## Crystals that contain strontium: search by density

We search 9 crystals that contain strontium for a density of 7.616 g/cm³ within 0.070 g/cm³, running PBE in the unnamed plane-wave code for one candidate after another. The candidates and their known mean atomic masses are listed here.

| candidate | structure | mean atomic mass (u) |
|---|---|---|
| SrZr3Pb2O9 | P4/mmm | 61.3 |
| SrFe2SnO6 | P4/mmm | 41.4 |
| BaSrPb2O6 | P4/mmm | 73.5 |
| SrLi2PbN2 | Fmmm | 56.1 |
| BaSrHfNbO6 | F-43m | 59.2 |
| BaSrHfTiO6 | Pmmm | 54.7 |
| NaSr2Ta3O10 | P4/mmm | 56.3 |
| Sr3ZrSn2O9 | P-3m1 | 49.0 |
| Sr4NbSbS8 | C2/m | 58.7 |

Earlier results for crystals that contain strontium show that those with a higher mean atomic mass mostly have a higher density. This guides the choice of the next candidate.

1. For BaSrHfNbO6, the first candidate, the calculated density is 6.957 g/cm³.
2. Since the value is too low, we choose SrZr3Pb2O9, whose mean atomic mass is higher at 61.3 u. The result is 6.964 g/cm³.
3. The value falls short. BaSrPb2O6, with a higher mean atomic mass of 73.5 u, is tried next and gives 7.588 g/cm³.

This is the crystal the search was looking for.